Which of 10 crystals that contain antimony has a formation energy of 0.262 eV/atom, within 0.020 eV/atom? Candidates are calculated one at a time with vdW-DF-cx in VASP.

The volume per atom of each candidate is known from earlier calculations. The values are listed below.

\begin{tabular}{lrr}
\hline
candidate & structure & volume per atom (Å³) \\
\hline
SnSb & CsCl type & 26.7 \\
AlGaInSb2P & C222\_1 & 27.7 \\
InSbSe3 & R3m & 25.8 \\
SnSb & P6/mmm & 27.7 \\
Li2PbBiSb & P4mm & 28.4 \\
In5Sb2As3 & C2 & 31.0 \\
GeSb2Te3S & R3m & 28.1 \\
GeSb2Se4 & R3m & 25.3 \\
SnSb & zinc blende & 39.3 \\
Pd2BiSb & P-6m2 & 21.3 \\
\hline
\end{tabular}

We rely on a trend found in earlier results for crystals that contain antimony. A larger volume per atom there mostly comes with a higher formation energy. This trend informs which candidate to try.

For Pd2BiSb, the first candidate, the formation energy is -0.353 eV/atom. Too low a result calls for a larger volume per atom. The candidate SnSb (zinc blende), at 39.3 Å³, gives 0.263 eV/atom. The crystal therefore meets the target. No further candidates were examined.